For Fe2P (P-62m), the share of P replaced by As is sought at which a mean nearest-neighbour distance of 2.2948 Å is obtained, with a tolerance of 0.0020 Å. All runs were carried out with PBE in VASP. Runs can be carried out at 0, 33.3, 66.7 and 100 % and at no other settings.

Starting at 100 %, the calculation yields 2.3701 Å.

A value that was too high was obtained at the extreme setting used first, so that only one side of the range was left to be searched. The calculation with 66.7 % gave 2.3000 Å.

The change moved the result towards the target without reaching it, so the setting is advanced further to 0 %. This gives 2.2614 Å.

The target lies between the results at 0 % and 66.7 %, so the next calculation is carried out at 33.3 %, giving 2.2960 Å.

Since the deviation from 2.2948 Å is within the tolerance, this setting was accepted and the search was terminated after four runs.

Interpolating between the results, a value of exactly 2.2948 Å corresponds to a setting of approximately 32.1 %.